Screening of crystals that contain germanium for a given volume per atom

Target: volume per atom of 23.1 Å³ (tolerance 0.5 Å³). Candidates: 12 crystals that contain germanium. Method: GFN1-xTB, tblite 0.8.0, one candidate per run. Each candidate is listed with its known mean atomic mass.

```
candidate  structure  mean atomic mass (u)
Ge4Sn           C2/m                 81.85
Si5GeN8           Pm                 23.22
Si4Ge5Sn       I-4m2                 59.42
Si4Ge5Sn          Cm                 59.42
Si5Ge5Sn2         Cm                 61.75
Si3GeC6          R3m                 22.90
Ge3C2            R3m                 48.38
Si14GeSn        Amm2                 36.53
Si2GeSn        P-6m2                 61.88
Si4Ge5Sn         R3m                 59.42
Si2Ge           C2/c                 42.93
Ge5Sn3            R3                 89.91
```

Among crystals that contain germanium, a higher mean atomic mass has mostly gone with a larger volume per atom in earlier results, and the search uses this. For Ge4Sn, the first candidate, the calculation gives 25.7 Å³. This is too high, so a crystal with a lower mean atomic mass is next: Si2GeSn, with 61.88 u. It gives 24.6 Å³. Linear estimate from the last two results: mean atomic mass ≈ 34.65 u. Nearest remaining candidate: Si14GeSn (36.53 u), result 22.6 Å³. This crystal fits the search, which ends after three runs.